# KLaZr2O6 (I-42m): tuning the mean nearest-neighbour distance through the biaxial strain in the (001) plane

The question is this. At which biaxial strain in the (001) plane does the mean nearest-neighbour distance of KLaZr2O6 (I-42m) reach 2.204 Å, within 0.001 Å? Calculations with PET-MAD-S 1.6 in UPET will answer it. The choice of setting is limited. A run can be made at -0.8, 0, +0.8 and +1.6 % only.

We begin at 0 %. The result is 2.200 Å. The current value is too low. We recall that stretching a crystal usually moves its atoms apart. This points to +0.8 % as the next setting, and the calculation gives 2.204 Å. The result is close enough to 2.204 Å. The search is complete after two runs.